Target: a band gap of 1.23 eV, within 0.06 eV. The candidates are 11 crystals of space group Cm. We run LDA calculations in CP2K 2026.2, one crystal after another. The crystal structures were relaxed beforehand with PBEsol. Each candidate comes with a known mean atomic mass, shown here.

```
candidate    mean atomic mass (u)
Zn5Cd5Te8S2                 98.69
Sc3AlInN5                   34.67
FeCo2NiB2                   42.34
B4PN3                       14.53
GaInSb2                    107.02
AlGa5As6                    68.76
AlIn3O6                     46.74
CdH2O2                      29.28
In7As2P3N2                  76.75
Sc2AlInN4                   35.97
ZnCd3Hg2O6                  74.98
```

Earlier results for crystals of space group Cm show a trend. Those with a higher mean atomic mass mostly have a smaller band gap. We use this to guide the choice.

For In7As2P3N2, the first candidate, we get 0.00 eV. The value falls short. B4PN3 has a lower mean atomic mass, namely 14.53 u. We calculate it and get 1.22 eV. This is the crystal the search was after. It took two runs to find it.